Matching a desired electron affinity within a set of films with (100) faces that contain oxygen

The task is to pick, from 9 films with (100) faces that contain oxygen, a crystal with an electron affinity of 3.18 eV within 0.20 eV. We calculate the electron affinity with HSE06@PBE in GPAW, one candidate at a time. All structures were first relaxed with PBEsol and then used as they were. The table below lists the band gap of each candidate, taken from earlier calculations.

| candidate | crystal structure | film | band gap (eV) |
|---|---|---|---|
| HfO2(100) | P4_2/nmc | 16.0 Å | 5.42 |
| ZrO2(100) | P4_2/nmc | 9.0 Å | 4.90 |
| InHO2(100) | Pmn2_1 | 9.9 Å | 3.36 |
| Mg3ZnSnO5(100) | – | 9 Å, Sn at the surface | 2.29 |
| SnSiO4(100) | Pmn2_1 | 4.4 Å | 1.39 |
| YTaO4(100) | P2_1 | 10.2 Å | 4.85 |
| Li2CdSiO4(100) | C2/m | 14.4 Å | 3.17 |
| GaNO4(100) | I-4 | 9.1 Å | 5.19 |
| GeO2(100) | rutile | 4.4 Å | 4.34 |

Earlier results help here. Among films with (100) faces that contain oxygen, those whose band gap is larger mostly have an electron affinity that is smaller, and this guides the choice.

A first calculation for HfO2(100) yields an electron affinity of 1.29 eV. Since the result is too low, we move to GeO2(100), whose band gap of 4.34 eV is smaller. Its result is 5.65 eV. A linear estimate from the last two results suggests a band gap near 4.95 eV. The closest remaining candidate is ZrO2(100), at 4.90 eV, which yields 1.36 eV. Joining the two most recent results by a straight line, the target should lie at a band gap of roughly 4.66 eV. We therefore try YTaO4(100) (4.85 eV) and obtain 3.12 eV. This is the crystal that was sought, so the search ends here.